I searched 12 crystals that contain aluminium for a bulk modulus of 49 GPa within 5 GPa. The bulk modulus of each candidate was computed individually with PBEsol in VASP.

The formation energy of each candidate is known from earlier calculations and is listed in the following table.

| candidate | structure | formation energy (eV/atom) |
|---|---|---|
| Al5As4P | I-4m2 | -0.457 |
| AlCuTe2 | P3m1 | -0.214 |
| AlGaCu2Se4 | I-4 | -0.532 |
| Al8Pt3Ru5 | Pm-3m | -0.880 |
| Al5BAs6 | P3m1 | -0.239 |
| AlGa4N5 | I-4 | -0.796 |
| Sc3AlN4 | Imm2 | -1.742 |
| AlGa3Se6 | R3 | -0.512 |
| AlGa3In2Sb6 | P31m | -0.079 |
| CaAl2S4 | spinel | -1.295 |
| ScAlSb2 | P4/mmm | -0.394 |
| Al2GaSb2N | Cm | -0.219 |

Earlier results show a tendency among crystals that contain aluminium: a higher formation energy mostly goes with a lower bulk modulus. This served as a guide for the choice. I began with Sc3AlN4, which gave 175 GPa. This is too high, so I turned to a crystal with a higher formation energy: AlGa4N5, whose formation energy is -0.796 eV/atom. It gave 191 GPa. With AlGa4N5, the value moved away from the target instead of toward it, so the formation energy cannot be the only factor. To bring the value down, I chose AlGa3In2Sb6, whose formation energy is higher at -0.079 eV/atom. Its result was 48 GPa. That places the crystal within the tolerance, and the search among the candidates ended there.